Among 10 crystals that contain caesium, one is sought whose formation energy equals −1.48 eV/atom to within 0.04 eV/atom. Candidates are calculated one by one with PBE in Quantum ESPRESSO. For each candidate, the volume per atom is already available from previous calculations.

| candidate | volume per atom (Å³) |
|---|---|
| CsLiWO4 (I-4) | 21.4 |
| CsTlBrCl (P4mm) | 43.0 |
| CsNaAu2 (P4/mmm) | 30.7 |
| CsTlI2 (P-3m1) | 52.3 |
| Cs6IBrO2 (P4/mmm) | 41.1 |
| Cs2BaPbCl6 (P4/mmm) | 41.0 |
| Cs4Br3Cl (Cmmm) | 40.9 |
| CsTlPb2F6 (R3) | 22.6 |
| CsNaCl2 (R-3m) | 32.4 |
| CsPbCl3 (cubic perovskite) | 37.5 |

For crystals that contain caesium, earlier results indicate that the formation energy is mostly higher where the volume per atom is larger. This serves as a guide.

The calculation for Cs2BaPbCl6, the first candidate, yields −1.94 eV/atom. The result falls short of the target. The next candidate should have a larger volume per atom, and CsTlI2, at 52.3 Å³, is chosen. It yields −1.21 eV/atom. To bring the value down, a candidate with a smaller volume per atom is taken: CsTlBrCl, at 43.0 Å³. The result is −1.48 eV/atom. This crystal is the one sought, and the search ends.